The question is which of 16 crystals of three elements has a band gap of 0.993 eV, within 0.100 eV. I calculated the band gap one candidate at a time with G0W0@PBE in VASP. All geometries had been relaxed with rev-vdW-DF2 before I ran these calculations. I started from the mean atomic mass, which is known for all candidates:

| candidate | structure | mean atomic mass (u) |
|---|---|---|
| Mo4Se5S3 | Pm | 72.9 |
| Sn3Se5S | P3m1 | 87.0 |
| LiSbO2 | P4mm | 40.2 |
| Ge2TeSe | Pmc2_1 | 88.0 |
| MoSeS | P-6m2 | 69.0 |
| WMoSe4 | Pmma | 99.3 |
| W2TeSe3 | P3m1 | 122.0 |
| Sc2Ge2S5 | P-3m1 | 43.9 |
| Ga2Cd2O5 | P-3m1 | 49.4 |
| GeSiO3 | R-3 | 29.7 |
| Ge3SnS4 | Pm | 58.1 |
| HgPbS2 | R3m | 118.0 |
| GeSnO2 | Cm | 55.8 |
| AlBN2 | Pmmn | 16.5 |
| B2CS | P3m1 | 16.4 |
| WTeS | Pm | 114.5 |

In earlier results for crystals of three elements, the ones with a higher mean atomic mass mostly had a smaller band gap, which is what I used here. The first run, on WMoSe4, gives 1.231 eV. With the value too high, the next candidate is WTeS, with a higher mean atomic mass (114.5 u). It yields 0.972 eV. That matches 0.993 eV, so this is the crystal I was after, found in two runs.